This section looks for the biaxial strain in the (0001) plane that brings the Fermi velocity of NiPd (R-3m) to 2.985 ×10⁵ m/s within 0.004 ×10⁵ m/s. Each run is a PBEsol calculation in GPAW. Runs can only be done at the following settings: -2, -1, 0, +1 and +2 %.

The first setting is −2 %, which gives 3.013 ×10⁵ m/s.

The first run, at the outermost setting, gave a value that is too high. With that, the search can only move in one direction. Next comes −1 %, with a result of 2.984 ×10⁵ m/s. That is close enough to 2.985 ×10⁵ m/s, and the search ends after two runs.